AlGaAg2O4 (C2/m): choosing the pressure to reach a given lattice parameter a

To find the pressure that gives AlGaAg2O4 (C2/m) a lattice parameter a of 11.335 Å within 0.020 Å, I ran a series of PET-OMAD-S+D3(BJ) calculations with UPET. I could run the calculations only at the following settings: 0, 5, 10, 15 and 20 GPa.

At 20 GPa, the first calculation yielded 11.267 Å. The last result was too low, and because pressure usually shortens the lattice parameters, the following run used 15 GPa. It returned 11.348 Å.

This is within the tolerance, so the search ended there after two runs. Interpolating between the runs, exactly 11.335 Å would be reached at about 15.80 GPa.